## Adjusting the biaxial strain in the (001) plane to reach a wanted maximum zone-centre phonon frequency without LO shift in TiW (Cmmm)

We want the biaxial strain in the (001) plane at which TiW (Cmmm) has a maximum zone-centre phonon frequency without LO shift of 240.54 cm⁻¹. A deviation of up to 0.90 cm⁻¹ is acceptable. The calculations use PBE in CP2K 2026.2. The calculations are limited to the settings -3, -2, -1 and 0 %.

We begin at 0 %. The result is 229.60 cm⁻¹. A first result below the target at the outermost setting leaves only one direction open. The search therefore turns to -2 % and finds 238.76 cm⁻¹. That step was in the right direction, but too short. The next run is at -3 %. It yields 243.47 cm⁻¹. The results for -3 % and -2 % lie on either side of 240.54 cm⁻¹. These two settings are neighbours. Neither is within the tolerance. We therefore keep -2 %, whose result is 238.76 cm⁻¹. The target would be reached at about -2.4 % on a straight line between them.